Here is the question. At which strain along [111] under uniaxial stress does the transverse strain of Ni3Si (Cu3Au type) reach 0.32 %, within 0.04 %? We answer it with PBEsol calculations in Quantum ESPRESSO 7.5. There are runs at -1.6, -0.8, +0.8 and +1.6 %. Those are the only settings we can use.

The first run is at +1.6 %. It gives -0.38 %.

The value came out too low. What we know is that a crystal that is stretched in one direction usually shrinks across it. So -0.8 % is the sensible next step. It gives 0.15 %.

The last two runs define a straight line. That line reaches the target around -1.57 %. So we go to -1.6 %, which gives 0.34 %.

This meets the target 0.32 % within the tolerance. No more runs are needed.

All the runs are collected in the table that follows. The order is the order in which they were made.

```
strain (%)  transverse strain (%)
1.6                         -0.38
-0.8                         0.15
-1.6                         0.34
```